### Screening films with (10-10) faces that contain silicon for a target electron affinity

Which of 9 films with (10-10) faces that contain silicon has an electron affinity of 3.68 eV, within 0.10 eV? We calculate the electron affinity one candidate at a time with PBE in CP2K 2026.2. For each candidate, the band gap is known from earlier calculations and is listed below.

\begin{tabular}{lrrr}
\hline
candidate & crystal structure & film & band gap (eV) \\
\hline
K2Si2Pb2O7(10-10) & P-3 & 14.9 Å & 3.111 \\
SiGe(10-10) & wurtzite & 10.1 Å, H-capped & 0.884 \\
SiO2(10-10) & P3\_121 & 11.6 Å & 2.319 \\
HfSiO4(10-10) & P6\_3mc & 5.1 Å & 4.671 \\
SiC(10-10) & wurtzite & 5.4 Å, H-capped & 3.511 \\
SiSnC2(10-10) & P6\_3mc & 5.8 Å & 0.396 \\
HfSiC2(10-10) & P6\_3mc & 8.8 Å & 0.552 \\
Si(10-10) & P6\_3/mmc & 16.6 Å, H-capped & 0.696 \\
SiGe3(10-10) & P6\_3mc & 7.0 Å, H-capped & 1.008 \\
\hline
\end{tabular}

Guided by earlier results for films with (10-10) faces that contain silicon, in which the electron affinity is mostly smaller where the band gap is larger, the search proceeds accordingly.

First, HfSiO4(10-10) is calculated, yielding 3.09 eV. Too low: the next candidate needs a smaller band gap. SiC(10-10), at 3.511 eV, yields 1.54 eV. The rule of thumb fails for SiC(10-10), whose result moved away from the target. The band gap alone does not decide the outcome. To raise the result, the search moves to a smaller band gap with Si(10-10) (0.696 eV), which gives 3.69 eV. The search concludes with this crystal, which matches the target.